The task is to find, among 9 crystals that contain arsenic, one with a density of states near the Fermi level of 0.37 states/eV per atom within 0.03 states/eV per atom. Candidates are calculated one by one with RPBE in SIESTA. Structural relaxation preceded these calculations and used PBEsol. Known values of the mean atomic mass for all candidates:

```
candidate	mean atomic mass (u)
Ti6GaAs (P-6m2)	53.98
AlGaAsN (P3m1)	46.41
CaFe2As2 (I4/mmm)	60.32
WAs (wurtzite)	129.38
Al5AsP2N2 (R3m)	29.98
MnSnAsN (P3m1)	65.64
Li2AlGa2As (P3m1)	42.54
TaMoAsC (P3m1)	90.96
TaWAs4 (Cmmm)	110.75
```

The search is guided by a trend seen in earlier results for crystals that contain arsenic: where the mean atomic mass is higher, the density of states near the Fermi level is mostly higher as well.

The calculation for TaWAs4 comes first and yields 0.46 states/eV per atom.

This is too high, so the next candidate has a lower mean atomic mass: TaMoAsC, at 90.96 u. It gives 0.38 states/eV per atom.

This is the crystal that was looked for, and the search stops here.